For 15 crystals of space group F-43m, the Fermi velocity is calculated with PBEsol in GPAW 26.7.0, candidate by candidate, until one reaches 2.44 ×10⁵ m/s within 0.30 ×10⁵ m/s. For each candidate, the mean nearest-neighbour distance is already known from earlier calculations:

| candidate | mean nearest-neighbour distance (Å) |
|---|---|
| TiVIrMo | 2.6412 |
| Na2AgSn | 3.0399 |
| TiInAgPd | 2.7852 |
| TiAlAgIr | 2.6916 |
| Li2PtSb | 2.7232 |
| AlCoAgRu | 2.6050 |
| InAgAu2 | 2.8577 |
| Li2CuSn | 2.6982 |
| CuAgPdSn | 2.7438 |
| LiMgAuSn | 2.8601 |
| NiCuPdSn | 2.6404 |
| MgCdAgSn | 3.0089 |
| Li2MgCd | 2.8998 |
| MnFeCoGe | 2.4446 |
| MgAgHgSn | 3.0153 |

The choice of candidate follows a trend from earlier results for crystals of space group F-43m: where the mean nearest-neighbour distance is larger, the Fermi velocity is mostly higher as well.

The first candidate is CuAgPdSn, with a Fermi velocity of 10.37 ×10⁵ m/s.

The result lies above the target. Next is MnFeCoGe, whose mean nearest-neighbour distance of 2.4446 Å is smaller, and the calculation gives 1.61 ×10⁵ m/s.

To raise the result, the search moves to a larger mean nearest-neighbour distance, choosing AlCoAgRu (2.6050 Å). Its result is 2.54 ×10⁵ m/s.

This crystal is the one that was looked for, and the search ends after three runs.